Using PBE in GPAW 26.7.0, the mean nearest-neighbour distance of 17 crystals of space group P2_1/c that contain oxygen is calculated one at a time until one comes to 1.94 Å, within 0.01 Å.

Here are the candidates with their mean atomic masses, which are known in advance:

```
candidate  mean atomic mass (u)
HfSnO4                    60.20
NbWO4                     56.79
GeSnO4                    42.56
SnSiO4                    35.13
NbInO4                    45.29
Na2TaSbO6                 44.47
VO2                       27.65
Sn2O3                     57.08
NbVO4                     34.64
Sr2ZnWO6                  52.05
Pb2O3                     92.48
TiO2                      26.62
ZrO2                      41.07
HfO2                      70.16
ZrSnO4                    45.66
NbNO                      40.97
Sr2ZrHfO6                 54.09
```

Among crystals of space group P2_1/c that contain oxygen, a higher mean atomic mass has mostly gone with a larger mean nearest-neighbour distance in earlier results. That helped decide which candidate to try. The first candidate was SnSiO4, with a mean nearest-neighbour distance of 1.84 Å. The result lies below the target. The next candidate was Sr2ZnWO6, with a higher mean atomic mass of 52.05 u, and it gave 2.08 Å. From the two latest results, a straight line suggests a mean atomic mass of roughly 42.18 u. Among the remaining candidates, GeSnO4 is closest with 42.56 u. Its result was 1.94 Å. Since that is close enough to 1.94 Å, this crystal is the one the search was meant to find, and the search ends after three runs.